### Searching crystals that contain nitrogen for a chosen effective hole mass

This entry searches 11 crystals that contain nitrogen for an effective hole mass of 0.24 mₑ. A deviation of 0.02 mₑ is accepted. Each candidate is calculated in turn with LDA in SIESTA 5.4.2. These calculations start from structures relaxed with PBEsol. The minimum direct gap of every candidate is known from earlier calculations. It is listed below.

```
candidate           minimum direct gap (eV)
YScInN3 (Imm2)                         1.41
YSc3GaN5 (Cm)                          1.09
Al3Ga2As4N (I-4m2)                     0.39
GaAlN2 (Cm)                            3.09
Sc2AlInN4 (R-3m)                       2.02
In2BN3 (P6_3mc)                        0.56
YAlN2 (P3m1)                           2.49
AlGa5N6 (R3)                           2.40
Ga3In2N5 (R3m)                         0.33
GaAl3N4 (Pm)                           3.70
AlGa2N3 (R3)                           2.74
```

Among crystals that contain nitrogen, a larger minimum direct gap mostly goes with a larger effective hole mass. This rule comes from earlier results. It is used to pick the next candidate.

1. Candidate one is YSc3GaN5. The calculated value is 0.51 mₑ.
2. The target is lower. Hence Al3Ga2As4N is tried, whose minimum direct gap is smaller at 0.39 eV. Its value is 0.12 mₑ.
3. The linear estimate from the last two results is a minimum direct gap of roughly 0.61 eV. In2BN3, with 0.56 eV, is the closest of those left, and its result is 0.24 mₑ.

This result meets the target of 0.24 mₑ. The search ends with this crystal.